The task for PtSb2 (Pa-3) is to find the pressure that brings its density to 10.35 g/cm³, within 0.01 g/cm³, using PBE calculations in the unnamed code. Of all possible settings, only -2, -1, 0, 0.3, 0.7, 1.5, 3, 5, 7.5 and 10 GPa can be used in a run.

Starting point -2 GPa yields 10.14 g/cm³.

Result too low at this point. It is known that pressure raises the density. Following that, 0.7 GPa was tried and gave 10.42 g/cm³.

Drawing a straight line through the two latest results puts the target at about 0.02 GPa, so 0 GPa is used as the nearest available setting. Result: 10.35 g/cm³.

This meets the tolerance. Search finished.